Using PET-OMat-S in UPET 0.3.1, I searched for the strain along [11-20] under uniaxial stress at which the volume per atom of NbSiC2 (P6_3mc) equals 12.49 Å³, within a tolerance of 0.01 Å³. The calculations can only be carried out at -2.4, -1.6, -0.8 and 0 %, so the answer is limited to these settings.

At −0.8 %, the first calculation gave 12.44 Å³.

It is known that stretching a crystal usually gives it more volume. As the value was too low, the next run used 0 %, and the result was 12.49 Å³. As this is within the tolerance, no further runs were needed. The search took two runs in total.